The target is a density of 9.07 g/cm³, within 0.10 g/cm³. There are 8 crystals that contain niobium to choose from. Candidates are calculated one by one, using r2SCAN in VASP. No calculation is needed for the mean atomic mass. It is known for every candidate, as listed.

```
candidate   structure  mean atomic mass (u)
TaNb2CoRu8         Cm                   103
TiNbN2       I4_1/amd                    42
ZrHfNbN3         P3m1                    67
Ta3NbN4O4          Cm                    63
NbMo             R-3m                    94
NbVBC             R3m                    42
NbMoCN             Pm                    54
TaNb2VO10        Amm2                    41
```

Among crystals that contain niobium, a higher mean atomic mass mostly goes with a higher density. Earlier results show this. We use it to pick the next candidate.

1. The search begins with TaNb2VO10. The density is 4.21 g/cm³.
2. The value falls short. So the search moves to a higher mean atomic mass. Next is NbMo, with 94 u. It yields 9.12 g/cm³.

This crystal meets the target of 9.07 g/cm³. The search is complete.